Tuning the strain normal to the plane of Ta3Nb2C5 (C2/m) by biaxial strain in the (010) plane

At which biaxial strain in the (010) plane does Ta3Nb2C5 (C2/m) have a strain normal to the plane of -1.4 %? Tolerance 0.2 %. Runs use PBEsol in GPAW. Settings are limited to -2.4, -1.2, +1.2 and +2.4 %. Other values cannot be run.

Run 1, at +1.2 %, gives -0.7 %.
Value too high at this point. A crystal that is stretched in a plane usually gets thinner across it, so we try +2.4 % next. The run gives -1.4 %.
Close enough to -1.4 %. Search done after two runs.